Targeting a specified minimum direct gap in GaSe (P6_3mc) through control of number of layers

The aim is to find the number of layers at which the minimum direct gap of GaSe (P6_3mc) reaches 2.328 eV, within 0.060 eV. This is determined by a series of GLLB-SC calculations in GPAW 26.7.0. All structures were first relaxed using r2SCAN+D3(BJ), and the present calculations were performed on these relaxed structures. Calculations are available only at the following settings: 1, 2, 3 and 4 layers.

Starting at 1 layer, one obtains 3.416 eV.

The first run lay at the limit of the available settings, and its value is too high. Of the settings left, 3 layers is taken next. The result is 2.322 eV. This agrees with the target of 2.328 eV within the tolerance, and the search ends after two runs.